One by one, 14 crystals of space group Cm that contain nitrogen can be calculated with PET-OMAD-S in UPET 0.3.1. The question is which of them has a bulk modulus of 90.1 GPa, within 7.0 GPa.

Earlier calculations supply one number per candidate, the volume per atom:

```
candidate     volume per atom (Å³)
YSc3InN5                     12.05
YSc3GaN5                     11.52
Al2GaPN2                     13.38
Ga3InN4                      12.38
LiSiGeN3                     10.40
MgZrAl4N6                    11.50
Zr3Hf3SiC2N3                 13.11
Al3GaIn2N6                   12.14
Al3In2Sb2N3                  18.36
Ta3WC2N2                     10.72
Zr3Hf5N8                     11.52
Sc4Al2InN7                   10.56
YSc3AlN5                     11.29
Sc2AsN                       18.92
```

The search is guided by earlier results for crystals of space group Cm that contain nitrogen, in which a larger volume per atom usually came with a lower bulk modulus.

The search starts with Sc4Al2InN7, whose bulk modulus turns out to be 204.9 GPa. The result lies above the target. We move to a crystal with a larger volume per atom, Al2GaPN2 (13.38 Å³), and get 135.8 GPa. The result is too high. Aiming lower, we pick a candidate with a larger volume per atom, namely Al3In2Sb2N3 with 18.36 Å³, and obtain 90.4 GPa. That is close enough to the target to end the search, after three runs, with this crystal.